Using AM05 in SIESTA, we look for the biaxial strain in its plane at which GaSe (single layer) has a film height of 4.768 Å, give or take 0.006 Å. The settings we can compute are limited to -1.2, 0, +1.2 and +2.4 %.

We start at 0 %, which gives 4.811 Å. The value is too high. With a single run we cannot yet tell the direction, so the next run is at +2.4 %, which gives 4.735 Å. Following a straight line through the last two runs, the target falls at about +1.4 %. So the next run is at +1.2 %, the nearest available setting, giving 4.771 Å. With that, the result is within the tolerance and the search is done.

To keep things easy to follow, all runs are collected below in the order they were done.

| strain (%) | height (Å) |
|---|---|
| 0 | 4.811 |
| 2.4 | 4.735 |
| 1.2 | 4.771 |